We look for a crystal with a Debye temperature of 295.8 K, within 7.0 K. There are 10 crystals of space group Imma to choose from. Each candidate is calculated on its own, with MACE-MPA-0 in MACE 0.3.16.

For each candidate, the volume per atom is known from earlier work. Here are the values.

| candidate | volume per atom (Å³) |
|---|---|
| YNiCu | 16.235 |
| Y2TaBiO7 | 14.241 |
| HfFeNi | 14.085 |
| AlCuIr | 14.490 |
| TaAl4W | 15.485 |
| MgZnGeS4 | 19.988 |
| FeNi2Pt | 12.601 |
| NbVMn | 14.408 |
| Sr3SiS | 34.426 |
| YAlO3 | 10.420 |

For crystals of space group Imma, earlier results show that a larger volume per atom mostly goes with a lower Debye temperature. We use this to pick the next candidate.

Candidate 1 is NbVMn. We get a Debye temperature of 443.9 K. The result is too high. Next comes a crystal with a larger volume per atom. We take MgZnGeS4 (19.988 Å³) and get 292.3 K. So this crystal is the one we wanted. We stop.